Finding a crystal with a given density among crystals of space group R-3m that contain sulfur

Here we search for a density of 4.334 g/cm³, within 0.200 g/cm³, among 15 crystals of space group R-3m that contain sulfur. Candidates are calculated one at a time with PBEsol in VASP 6.6.1.

We already know the mean atomic mass of all candidates. They are listed below.

| candidate | mean atomic mass (u) |
|---|---|
| NaPrS2 | 57.01 |
| Mn2SeS | 55.23 |
| HgPb3S4 | 118.80 |
| MnCoS2 | 44.50 |
| RbSmS2 | 74.99 |
| Ca2SeS | 47.80 |
| Hf3SnS8 | 75.89 |
| Ti3Pb2S2 | 88.87 |
| KPt2S3 | 87.57 |
| KSnS2 | 55.48 |
| TiSn3S8 | 55.04 |
| CsYS2 | 71.48 |
| NbInS4 | 55.99 |
| AlCo3SnS2 | 55.23 |
| Pd3Pb2S2 | 113.97 |

To choose the next candidate, we use a trend seen in earlier results for crystals of space group R-3m that contain sulfur: those with a higher mean atomic mass mostly have a higher density.

Our first run is for Hf3SnS8, which gives 5.608 g/cm³. We need a lower result, which points to a lower mean atomic mass. NaPrS2, with 57.01 u, gives 4.035 g/cm³. Too low. Next is CsYS2, whose mean atomic mass is higher, at 71.48 u. Its result is 4.241 g/cm³. That is close enough: CsYS2 gives 4.241 g/cm³. The search is finished after three runs.